To establish the pressure that gives PdPt5SiGe2 (Amm2) a lattice parameter c of 6.55 Å, within 0.01 Å, a series of PBEsol calculations is run in CP2K. Calculations are available only at 0, 3, 6 and 9 GPa.

The first run, at 0 GPa, gives 6.61 Å. So far the result is too high. It is known that pressure usually shortens the lattice parameters. The search therefore moves to 6 GPa, and the result there is 6.57 Å. A linear estimate from the last two runs places the target at about 9.0 GPa. The run is made at 9 GPa, the nearest available setting, and gives 6.55 Å. With this result inside the tolerance, the search is complete after three runs.

The runs described above are listed below in the order in which they were carried out.

```
pressure (GPa)  c (Å)
0                6.61
6                6.57
9                6.55
```